This section searches 12 crystals that contain magnesium for a formation energy of −1.607 eV/atom, within 0.100 eV/atom. Calculations are done individually with the unnamed plane-wave code, using PBE. Values of mean nearest-neighbour distance for each candidate, from earlier calculations, are listed below.

| candidate | structure | mean nearest-neighbour distance (Å) |
|---|---|---|
| Mg2HgGeO4 | R3m | 2.0860 |
| Mg2ZnCd3Se5S | P3m1 | 2.5801 |
| MgSiGe | R3m | 2.6090 |
| MgZnTe2 | P-4m2 | 2.7234 |
| Mg3CdCu4O8 | Amm2 | 1.9973 |
| MgO | rock salt | 2.1269 |
| MgSnBi2O6 | Cm | 2.0494 |
| Mg2AlIn3S8 | R-3m | 2.5015 |
| MgZn3O4 | Pm | 1.9930 |
| MgAgP | P-62m | 2.6369 |
| SrMgF4 | Cmc2_1 | 2.0757 |
| Mg2Zn3Te3Se2 | R3m | 2.6277 |

Among crystals that contain magnesium, a larger mean nearest-neighbour distance has mostly been found together with a higher formation energy in earlier results. This trend is used to select candidates. Starting with MgZn3O4, the result is −1.724 eV/atom. The result falls short of the target. The next candidate has a larger mean nearest-neighbour distance: MgSnBi2O6 (2.0494 Å), which gives −1.564 eV/atom. This meets the target of −1.607 eV/atom, so the search ends with this crystal after two runs.